Finding the biaxial strain in the (0001) plane at which CaAl2Si2 (P-3m1) reaches a given density

Consider CaAl2Si2 (P-3m1). Calculations with r2SCAN in VASP 6.6.1 are used to find the biaxial strain in the (0001) plane at which its density equals 2.27 g/cm³, to within 0.01 g/cm³. We are restricted to the settings 0, +1, +2 and +3 %, and no other runs can be performed.

The first run, at 0 %, gives 2.37 g/cm³. At this stage the value is too high. It is known that stretching a crystal usually lowers its density, and so the setting +1 % should bring the value closer to the target. The run gives 2.33 g/cm³.

Since the last step helped but fell short, we go on to +2 %, which gives 2.30 g/cm³. From a linear estimate through the last two runs, the target should lie near +3.0 %. The closest setting on offer is +3 %, which gives 2.27 g/cm³. Since this is close enough to the target of 2.27 g/cm³, no further runs are needed.